We seek the pressure that brings the product of resistivity and mean free path of CaSi (Cmcm) to 29.669 ×10⁻¹⁶ Ω m², within 0.200 ×10⁻¹⁶ Ω m², using r2SCAN calculations in the unnamed code. Runs can be made only at 0, 2, 4, 6 and 8 GPa.

First result, at 0 GPa, is 31.823 ×10⁻¹⁶ Ω m².

Since the first run already sat at an end of the range and came out too high, every remaining candidate lies on one side of it. Next: 2 GPa. Result: 30.780 ×10⁻¹⁶ Ω m².

The linear estimate is about 4.1 GPa, and the nearest setting available is 4 GPa. It gives 29.680 ×10⁻¹⁶ Ω m².

The result lies within the tolerance around the target 29.669 ×10⁻¹⁶ Ω m². The search stops after three runs.

The runs, in order of execution:

\begin{tabular}{lr}
\hline
pressure (GPa) & resistivity × mean free path (×10⁻¹⁶ Ω m²) \\
\hline
0 & 31.823 \\
2 & 30.780 \\
4 & 29.680 \\
\hline
\end{tabular}